### Strain along [111] under uniaxial stress required for a target band gap in AlSb (zinc blende)

For AlSb (zinc blende), the strain along [111] under uniaxial stress giving a band gap of 0.73 eV, within 0.02 eV, was sought. The runs used WC in FLEUR. The calculations used structures previously relaxed with PBE. Runs were available for -3, -2, -1 and 0 %, and only for these.

A first run was made at −1 %. It gave 1.03 eV. The value was above the target. With one run only the direction was unknown, so −3 % was tried next, giving 0.74 eV. The result lay within the tolerance of the target, so no further runs were made.